# Ionisation energy as a selection criterion for films that contain nitrogen

The aim is to identify which of 13 films that contain nitrogen has an ionisation energy of 3.1 eV within 0.1 eV. Candidates are calculated one after another with PBE in VASP 6.6.1. For each candidate, the mean nearest-neighbour distance obtained in earlier calculations is shown below.

| candidate | crystal structure | film | mean nearest-neighbour distance (Å) |
|---|---|---|---|
| Li2Zn3InN3(110) | – | 10 Å, In at the surface | 2.0973 |
| Ba3BiN(10-10) | P6_3/mmc | 13.5 Å | 2.9051 |
| Al2Ga2PN3(110) | Fmm2 | 11.9 Å | 1.9467 |
| Ti2N2O(010) | Cmc2_1 | 6.1 Å | 1.8088 |
| AlGa2P2N(010) | Cm | 3.7 Å | 2.0028 |
| Hf2SN2(11-20) | P6_3/mmc | 7.2 Å | 2.1733 |
| Ga2AsN(11-20) | R3m | 7.3 Å | 2.0657 |
| AlB2N3(100) | Imm2 | 6.8 Å | 1.5810 |
| Sc3AlInN5(010) | Imm2 | 6.8 Å | 2.1818 |
| LiPN2(110) | I-42d | 8.1 Å | 1.7137 |
| AlN(110) | zinc blende | 14.0 Å | 1.8722 |
| Sc2GaN3(010) | Immm | 4.5 Å | 2.1410 |
| Y2ScInN4(010) | Cm | 8.4 Å | 2.2002 |

The choice of candidates is guided by earlier results for films that contain nitrogen, in which a larger mean nearest-neighbour distance mostly goes with a lower ionisation energy.

As the first candidate, Ga2AsN(11-20) is calculated, and its ionisation energy comes out as 4.9 eV. The last result exceeds the target. A candidate with a larger mean nearest-neighbour distance is therefore calculated: Y2ScInN4(010) (2.2002 Å), which yields 3.4 eV. This result is above the target, so a crystal with a larger mean nearest-neighbour distance is taken next: Ba3BiN(10-10), whose mean nearest-neighbour distance is 2.9051 Å. It gives 3.1 eV. The target is thereby met within the tolerance, and this crystal is taken as the one looked for.